Calculations with PBE+D2 in Quantum ESPRESSO determine at which biaxial strain in the (110) plane the volume per atom of V2CN (P4/mmm) reaches 8.55 Å³ within 0.02 Å³. Calculations are available only at -2.4, -1.6, -0.8 and 0 %.

Starting at -0.8 %, the result is 8.65 Å³. -2.4 % is chosen next because the value is too high and stretching a crystal usually gives it more volume. It gives 8.43 Å³.

From a straight line through the last two results, the target lies at about -1.53 %. We run at -1.6 %, the nearest setting available, and obtain 8.54 Å³. This is within tolerance of the target, and the search ends.